The aim here is to find the biaxial strain in the (110) plane at which the strain normal to the plane of Te (Pm-3m) reaches 1.477 %, within 0.200 %. Calculations with MS2 in GPAW provide the answer. Because runs can only be performed at -1.5, -0.75, +0.75 and +1.5 %, the question comes down to choosing among these settings.

To begin with, a run at +0.75 % gives -1.065 %. So far the result is too low. Physics offers a guide here: a crystal that is stretched in a plane usually gets thinner across it. Following that hint, the next run uses -1.5 % and yields 1.923 %. The target lies between the results at -1.5 % and +0.75 %, so the next run is made at -0.75 %, which falls between the two. It gives 0.916 %. The search closes without a match. The target of 1.477 % lies between the results for -1.5 % and -0.75 %, two adjacent settings, but both miss by more than the tolerance allows. Of the pair, -1.5 % comes nearest with 1.923 %. Interpolating linearly between them puts the target at about -1.17 %.